The aim is to identify the pressure for which the volume per atom of ScAuSn (half-Heusler) equals 20.792 Å³ to within 0.060 Å³. This is addressed by calculations with UPET at the PET-OMAD-S level. Runs can be carried out at 0, 1.5, 3 and 6 GPa and at no other settings.

At 0 GPa, a value of 21.999 Å³ is obtained.

The last value was found to be too high. This points to the side of 1.5 GPa, because pressure lowers the volume per atom, and a value of 21.667 Å³ was obtained with that setting.

Assuming a linear dependence between the last two points, the target would be reached at about 5.5 GPa. At 6 GPa, the nearest setting available, 20.815 Å³ is obtained.

The search ends at 6 GPa, which gives 20.815 Å³ and thus meets the target after three runs.